### Which of the crystals that contain tantalum has the wanted density of states near the Fermi level

rev-vdW-DF2 calculations in CP2K are used to find, among 16 crystals that contain tantalum, one with a density of states near the Fermi level of 0.60 states/eV per atom. A result within 0.03 states/eV per atom counts as a match. Candidates are calculated one by one. The mean atomic mass is available for all candidates before the search. The list follows.

| candidate | structure | mean atomic mass (u) |
|---|---|---|
| TaPd2 | Immm | 131 |
| Ta2SiGe | Pmmm | 116 |
| TaRuN2 | P-6m2 | 78 |
| TaC | P-62m | 96 |
| HfTaSi2 | P4/mmm | 104 |
| TiTaCN | R3m | 64 |
| HfTaSnS6 | P3m1 | 75 |
| TaSiP | P4/nmm | 80 |
| TaSn | P6_3/mmc | 150 |
| HfTaSe4 | P2/m | 113 |
| Ta3Si2Ge4 | C2 | 99 |
| TaBiP2Cl2 | P-6m2 | 87 |
| TaSi2C3 | Imm2 | 46 |
| TaSe2 | R3m | 113 |
| TaMo3 | Cmmm | 117 |
| TaC | P6_3/mmc | 96 |

For crystals that contain tantalum, the mean atomic mass and the density of states near the Fermi level mostly rise together. Earlier results show this. The choice of the next candidate follows it.

First candidate: TaSiP, with a density of states near the Fermi level of 0.24 states/eV per atom.

This is too low. A crystal with a higher mean atomic mass is next: Ta2SiGe, with 116 u. It gives 0.43 states/eV per atom.

A linear estimate from the last two results gives a mean atomic mass of about 148 u. The closest remaining candidate is TaSn, at 150 u. The result is 1.17 states/eV per atom.

Too high. TaMo3 is chosen next for its lower mean atomic mass of 117 u. The result is 0.48 states/eV per atom.

Linear estimate from the last two results: mean atomic mass of about 123 u. Nearest remaining candidate: TaPd2, at 131 u. Result: 0.60 states/eV per atom.

This crystal is the one sought. The search ends.